To find the strain along [001] under uniaxial stress that brings the mean nearest-neighbour distance of CoNi4Si10 (C2/m) to 2.323 Å, within a tolerance of 0.001 Å, a sequence of PET-OMat-S calculations was run with UPET 0.3.1. Only the settings -3, -2, -1 and 0 % are accessible to the calculations, which restricts the comparison to these points.

A calculation at 0 % provides the starting value of 2.327 Å.

The result so far was too high, and since stretching a crystal usually moves its atoms apart, the next run used -1 %, which gave 2.323 Å. As this result falls within the tolerance around the target of 2.323 Å, the search stopped at this point.